Using UPET and PET-MAD-S 1.6, we look for the biaxial strain in the (0001) plane at which the calculated minimum optical phonon frequency of AlAg (WC type) equals 121 cm⁻¹, allowing a deviation of 1 cm⁻¹. Only 0, +0.8, +1.6 and +2.4 % are available as settings for the runs, and any answer must be chosen from among them.

A first run at 0 % gives a value of 116 cm⁻¹. Run one took an extreme setting and fell short. Settings on one side are all that is left. Trying +1.6 % gives 125 cm⁻¹. The linear estimate based on the last two runs is about +0.89 %. Since +0.8 % is the nearest setting we have, we run there and find 121 cm⁻¹. The value 121 cm⁻¹ at +0.8 % meets the target, so we stop here, having made three runs.